Which of 12 crystals of space group P-4m2 has a band gap of 3.055 eV, within 0.200 eV? The band gap is calculated for one candidate at a time with PBE in ABINIT. Earlier calculations give the volume per atom for every candidate, as the following table shows.

```
candidate  volume per atom (Å³)
ScInSnC2                  21.14
Zr3HfSe8                  24.19
ZrHfSe4                   24.06
Zr3HfO8                   11.51
MgZnO2                    12.22
GaInAs2                   26.61
ZnBeS2                    17.18
Ga2AsP                    22.26
TiGeO4                    10.25
ZrHfO4                    11.38
ZrHf3O8                   11.31
In2PN                     20.89
```

Among crystals of space group P-4m2, a larger volume per atom has mostly gone together with a smaller band gap in earlier results. The search uses this as a guide.

We start with Zr3HfSe8. Its band gap comes out as 0.382 eV. The result lies below the target, which points to a smaller volume per atom. The next candidate is ZnBeS2, with 17.18 Å³, and it gives 3.170 eV. This crystal is the one that was looked for, so the search ends here.